The question here is which of 13 crystals that contain palladium has a Young's modulus of 131.1 GPa, to within 3.0 GPa. We calculate the Young's modulus for one candidate at a time with SevenNet-0 in SevenNet 0.13.0. We already have the formation energies of all the candidates from earlier work:

| candidate | formation energy (eV/atom) |
|---|---|
| Li2Pd4BiAsO8 (P4mm) | -1.0256 |
| PdRuSn8 (I-4c2) | -0.1997 |
| HfCo2PdSi4 (Pm) | -0.5026 |
| Mn2FePd9 (P4/mmm) | -0.1633 |
| Ni3Pd2PtIr2Si4 (Pm) | -0.6115 |
| Ni2PdIrGe4 (Pm) | -0.3758 |
| MgPd2Pt5 (I4/mmm) | -0.2986 |
| Co5Pd (R32) | 0.0418 |
| Ni2Pd2SiGe3 (Pm) | -0.4264 |
| PdPt3Si4 (P2_1/m) | -0.6474 |
| NiPdSiGe (Pmc2_1) | -0.4598 |
| FeCoPd2 (Pmmm) | 0.0324 |
| NiPdPtRu (Pmmm) | 0.1251 |

For crystals that contain palladium, previous results suggest that the Young's modulus is usually higher when the formation energy is higher. This steers the search.

1. For FeCoPd2, the first candidate, the calculated Young's modulus is 105.6 GPa.
2. The result is too low. Choosing a higher formation energy, we take NiPdPtRu, whose formation energy is 0.1251 eV/atom, and get 189.8 GPa.
3. From a straight line through the last two results, the formation energy we want is about 0.0605 eV/atom. The nearest remaining candidate is Co5Pd (0.0418 eV/atom), giving 132.1 GPa.

The result meets the target of 131.1 GPa, so this is the crystal we wanted.